Finding the strain along [110] under uniaxial stress that gives MnSi (P2_13) the wanted density

The question here is what strain along [110] under uniaxial stress brings the density of MnSi (P2_13) to 6.21 g/cm³, to within 0.01 g/cm³. Calculations with PBEsol in VASP answer it. The runs are limited to the following settings: -2.4, -1.2, 0, +1.2 and +2.4 %.

Run 1 at −2.4 % comes out at 6.25 g/cm³.

The value so far is too high. Since stretching a crystal usually lowers its density, the next run goes to −1.2 %, which gives 6.21 g/cm³. Close enough to the target of 6.21 g/cm³. Done after two runs.